Which of the crystals of space group C2/m has the required density

In this exercise, the density of 14 crystals of space group C2/m is calculated candidate by candidate with PBE in VASP 6.6.1, until one is found at 8.87 g/cm³ within 0.40 g/cm³.

The table below gives the mean atomic mass of every candidate, which is known beforehand.

| candidate | mean atomic mass (u) |
|---|---|
| ZrSiGe4N8 | 37.28 |
| FeCo | 57.39 |
| Li2O3 | 12.38 |
| V5WN6 | 43.55 |
| TiIn6W | 115.08 |
| Al4Cu | 34.29 |
| Zr3SiO8 | 35.81 |
| ScTaO4 | 48.32 |
| Sr2Ta2GaIr4 | 152.86 |
| Hf5NbN6 | 89.12 |
| La2O3 | 65.16 |
| ZrHf5N6 | 88.98 |
| HfPt2SnS8 | 78.65 |
| Nb3AlCo8 | 64.76 |

Since earlier results for crystals of space group C2/m show that a higher mean atomic mass mostly accompanies a higher density, we let the mean atomic mass guide the choice.

1. The first candidate is Zr3SiO8. Its density comes out as 5.08 g/cm³.
2. As the result is too low, we proceed to HfPt2SnS8, whose mean atomic mass of 78.65 u is higher. The calculation gives 5.86 g/cm³.
3. The value lies below the target, which points to a crystal with a higher mean atomic mass. For TiIn6W, with 115.08 u, the result is 9.09 g/cm³.

The result matches the target of 8.87 g/cm³ within the tolerance, so this is the crystal we were looking for.